## The formation energy we want: a search through crystals that contain molybdenum

Among 11 crystals that contain molybdenum, I look for one with a formation energy of -2.182 eV/atom, within 0.090 eV/atom, calculating one candidate at a time with PBE in VASP.

The mean atomic mass is known for all candidates, as listed below.

<table>
<tr><th>candidate</th><th>mean atomic mass (u)</th></tr>
<tr><td>RuWMo2 (Heusler)</td><td>119</td></tr>
<tr><td>Zr2WMoN4 (P-6m2)</td><td>65</td></tr>
<tr><td>ZrMo2 (cubic Laves)</td><td>94</td></tr>
<tr><td>HoNi10Mo2 (Immm)</td><td>73</td></tr>
<tr><td>MoSb2 (Pnnm)</td><td>113</td></tr>
<tr><td>MnMoP2 (P-3m1)</td><td>53</td></tr>
<tr><td>WMo7 (Im-3m)</td><td>107</td></tr>
<tr><td>WMo3C4 (Pmm2)</td><td>65</td></tr>
<tr><td>SrHfMoO6 (F-43m)</td><td>51</td></tr>
<tr><td>HfTi2MoN4 (P3m1)</td><td>53</td></tr>
<tr><td>TaV2MoO6 (R3)</td><td>47</td></tr>
</table>

I let earlier results for crystals that contain molybdenum guide the choice. In those, the formation energy is mostly higher where the mean atomic mass is higher.

The first candidate is RuWMo2, with a formation energy of 0.195 eV/atom.

Too high, so I move to a lower mean atomic mass. MnMoP2 has 53 u and comes out at -0.582 eV/atom.

Since the result lies above the target, I pick TaV2MoO6, whose mean atomic mass is lower at 47 u. It gives -2.121 eV/atom.

This meets the target -2.182 eV/atom within the tolerance, and the search ends with this crystal.